**Finding a crystal with a set formation energy among crystals that contain arsenic**

Which of 11 crystals that contain arsenic had a formation energy of −0.5513 eV/atom, within 0.0100 eV/atom? We calculated one candidate after another with vdW-DF-cx in SIESTA 5.4.2. Below is the mean atomic mass of each candidate, which was known before the search.

| candidate | structure | mean atomic mass (u) |
|---|---|---|
| MgGeAs2 | Pna2_1 | 61.69 |
| Al2AsP | R3m | 39.96 |
| GaAsP2Se6 | R3 | 68.04 |
| AlIn4Sb4As | R3m | 104.82 |
| Ga2SbAs | P-4m2 | 84.03 |
| BiAsSe2 | P3m1 | 110.46 |
| As4SeS | Pc | 68.45 |
| BiAsTe | P3m1 | 137.17 |
| Al2In4Sb2AsP3 | Cm | 77.05 |
| Al4SbAs2P | R3m | 51.31 |
| Al3SbAs2 | P3m1 | 58.76 |

Among crystals that contain arsenic, earlier results had shown that the formation energy was mostly higher where the mean atomic mass was higher. We used this to pick candidates.

First, As4SeS was calculated and gave 0.0368 eV/atom. Since the result was too high, we chose Al2AsP, with a lower mean atomic mass of 39.96 u. It gave −0.5469 eV/atom. That matched the target of −0.5513 eV/atom, so the search stopped after two runs.